# Screening crystals of three elements by effective electron mass

Which of these 12 crystals of three elements has an effective electron mass of 0.57 mₑ, give or take 0.02 mₑ? We work through them one by one with PBE runs in GPAW. The structures used here were relaxed with PBEsol first. Below is the band gap per candidate, as found in earlier calculations.

```
candidate	structure	band gap (eV)
Cu4I3Cl	Cm	0.668
Al3GaO6	Cm	3.917
MgIr2O4	spinel	1.141
Cd2TeS	P-4m2	0.570
SiGe5N8	I-4	2.319
TiZnO3	C2/m	3.031
Sn3PbF8	Pm-3m	3.222
Li8SnO6	P6_3cm	2.427
K2AuCl3	P-3m1	1.425
BeSiN2	I-42d	3.560
LiAgCl2	R-3m	2.588
GePb2O6	C2	0.301
```

Earlier work on crystals of three elements suggests a rule of thumb: where the band gap is larger, the effective electron mass is mostly larger too. We follow it here.

Run 1 is GePb2O6, and the effective electron mass comes out as 0.20 mₑ. Too low, so we chose K2AuCl3, with a larger band gap of 1.425 eV. It gives 0.56 mₑ. That matches 0.57 mₑ within the tolerance, so this is our crystal.